Goal: find the biaxial strain in the (001) plane at which Al4NiRhIr2 (P4mm) has a density of 10.137 g/cm³, within 0.010 g/cm³. We use PBE calculations in CP2K. Values are available at 0, +0.75, +1.5 and +2.25 %. Other settings have no entries.

We start at +0.75 %. This gives 10.177 g/cm³.

Because stretching a crystal usually lowers its density, a value that is too high calls for a move to +2.25 %. The run with +2.25 % gives 10.024 g/cm³.

The target lies between the results at +0.75 % and +2.25 %. So the next run is at +1.5 %, between them. It gives 10.110 g/cm³.

The search ends without a match. The target, 10.137 g/cm³, falls between the results for +0.75 % and +1.5 %. These are neighbouring settings, but neither is close enough. +1.5 % comes closest, at 10.110 g/cm³. Linear interpolation puts the target near +1.20 %.

Below is the full list of runs, in the order they were made.

| strain (%) | density (g/cm³) |
|---|---|
| 0.75 | 10.177 |
| 2.25 | 10.024 |
| 1.5 | 10.110 |